### Searching crystals of two elements for a target density

In this example we search 11 crystals of two elements for a density of 8.288 g/cm³, allowing 0.300 g/cm³, and we calculate the density of one candidate at a time with optB86b-vdW in VASP 6.6.1. As a guide, the following table gives the known mean atomic mass of each candidate.

```
candidate  structure  mean atomic mass (u)
WO3           P4/nmm                 57.96
TaC        rock salt                 96.48
Zn2Ge3          C2/m                 69.73
LiGa           Fd-3m                 38.33
TaC         P6_3/mmc                 96.48
Bi2Se3           R3m                130.97
SnC         wurtzite                 65.36
TiCo       CsCl type                 53.40
NiS              R3m                 45.38
YRh        CsCl type                 95.91
ZnO        rock salt                 40.69
```

Among crystals of two elements, a higher mean atomic mass has mostly gone together with a higher density in earlier results. We use this trend to decide which candidate to try next. Our first choice is TiCo, for which we obtain 6.909 g/cm³. To raise the result, a candidate with a higher mean atomic mass is selected: SnC (65.36 u), giving 6.697 g/cm³. Against the rule of thumb, the result for SnC moved away from the target, so the mean atomic mass alone does not settle the matter. We proceed with the next step. As the last result is too low, we pick Zn2Ge3, whose mean atomic mass of 69.73 u is higher, and find 6.376 g/cm³. The result for Zn2Ge3 moved away from the target, against the rule of thumb, so the mean atomic mass is evidently not all that counts. We nevertheless continue the search. Since the value is too low, the search turns to a higher mean atomic mass, choosing YRh (95.91 u). It gives 8.091 g/cm³. Since this is within the tolerance of the target, this crystal is the one we were looking for.